### A wanted band gap among crystals of space group Pm that contain phosphorus

Which of 9 crystals of space group Pm that contain phosphorus has a band gap of 2.14 eV, within 0.04 eV? This is found by calculations with G0W0@PBE in VASP, one candidate at a time. A separate method, PBE, was used earlier to relax the structures. For each candidate, the mean atomic mass is known in advance. The values are as follows.

```
candidate     mean atomic mass (u)
AlGa3As2P2                    56.0
Al4Sb2AsP                     57.2
AlGa5P6                       46.8
Al5GaAs5P                     50.9
K2PH4N                        15.9
Al5GaSb2As3P                  58.7
AlGa2InP4                     50.6
Al2Ga3InP6                    47.0
Al3InAs2P2                    50.9
```

Earlier results are available for crystals of space group Pm that contain phosphorus. They show that those with a higher mean atomic mass mostly have a smaller band gap, and the candidates are chosen accordingly.

For AlGa3As2P2, taken first, a band gap of 1.64 eV is found. This is too low. So a crystal with a lower mean atomic mass is taken next: Al2Ga3InP6, with 47.0 u. It gives 2.17 eV. This crystal is accordingly the one looked for, and no further crystals are examined.